## The Fermi velocity of TaNbN2 (P-6m2) as a function of the biaxial strain in the (0001) plane

Using ABINIT 10.8.3 with LDA, we search for the biaxial strain in the (0001) plane at which the Fermi velocity of TaNbN2 (P-6m2) equals 3.973 ×10⁵ m/s to within 0.030 ×10⁵ m/s. All structures had first been relaxed with PBE, and the calculations were then done on those structures. Keep in mind that runs are possible at -2, -1, 0, +1 and +2 % and at no other settings.

We start with 0 % and obtain 4.330 ×10⁵ m/s. Since the result is too high and one run does not show which way to move, a second run follows at -1 %. It yields 4.163 ×10⁵ m/s.

A linear estimate from the last two runs points to about -2.1 %. The nearest setting we can use is -2 %, and it gives 3.992 ×10⁵ m/s. The result is within the tolerance of the target value, so no further runs are needed. In total the search took three runs.

Let us collect the runs from this section in one table, keeping the order in which they were done.

| strain (%) | mean Fermi velocity (×10⁵ m/s) |
|---|---|
| 0 | 4.330 |
| -1 | 4.163 |
| -2 | 3.992 |